This search looks for the pressure that brings the lattice parameter a of AlIr (CsCl type) to 2.9509 Å. A deviation of up to 0.0010 Å is accepted. All runs use LDA in Quantum ESPRESSO. Runs were possible only at the settings 0, 2, 4, 6 and 8 GPa.

At 0 GPa, the calculation yields 2.9689 Å.

The value obtained so far is too high. Since pressure usually shortens the lattice parameters, the search moves to 4 GPa. This run gives 2.9543 Å.

The last step went the right way but not far enough. The next run is at 8 GPa, further on. It gives 2.9406 Å.

The target lies between the results at 4 GPa and 8 GPa. The next run is at 6 GPa, between them. It gives 2.9473 Å.

The settings 4 GPa and 6 GPa are neighbours, and their results bracket the target of 2.9509 Å. Both results miss the tolerance. The closest result, 2.9543 Å, comes from 4 GPa. Interpolating linearly between the two gives an estimate of about 5.0 GPa.

Each run mentioned so far appears in the table below. Rows follow the order in which the runs were made.

```
pressure (GPa)   a (Å)
0               2.9689
4               2.9543
8               2.9406
6               2.9473
```